The following runs, performed with GFN1-xTB in tblite, seek the biaxial strain in the (100) plane that brings the in-plane stress of WMoSe4 (Pmma) to 1.946 GPa, with a tolerance of 0.400 GPa. Calculations are available only at the following settings: -2, -1, +1 and +2 %.

A first calculation at -2 % returns -3.738 GPa.

So far the result is too low. It is known that more stretching needs more tensile stress. The search therefore moves to +1 %, which yields 1.739 GPa.

This value meets the target of 1.946 GPa within the tolerance, which concludes the search.